Which of 12 crystals that contain iodine has a mean nearest-neighbour distance of 3.1957 Å, within 0.0300 Å? We calculate the mean nearest-neighbour distance candidate by candidate with PBE+D3(BJ) in Quantum ESPRESSO. Each candidate comes with a known mean atomic mass, as listed here:

| candidate | structure | mean atomic mass (u) |
|---|---|---|
| SnPbI6 | R3 | 135.9 |
| SrPbAsI | Pmm2 | 124.2 |
| BiIO | Pnma | 117.3 |
| AgI | P4/nmm | 117.4 |
| Cu2ICl | P4mm | 72.4 |
| CsI | rock salt | 129.9 |
| PbI2 | CdI2 type | 153.7 |
| NaI | rock salt | 74.9 |
| CdPb2I6 | P3m1 | 143.1 |
| InCuI4 | P-3m1 | 114.3 |
| LaIBr | P-3m1 | 115.2 |
| CaPb2I6 | P3m1 | 135.1 |

For crystals that contain iodine, earlier results link a higher mean atomic mass with a larger mean nearest-neighbour distance in most cases. The next choice relies on this.

The first candidate is InCuI4, and its mean nearest-neighbour distance comes out as 2.9309 Å.

Since the result is too low, we go to a higher mean atomic mass: CaPb2I6, at 135.1 u, gives 3.1990 Å.

The value meets the target of 3.1957 Å within the tolerance, so this crystal is the one we want.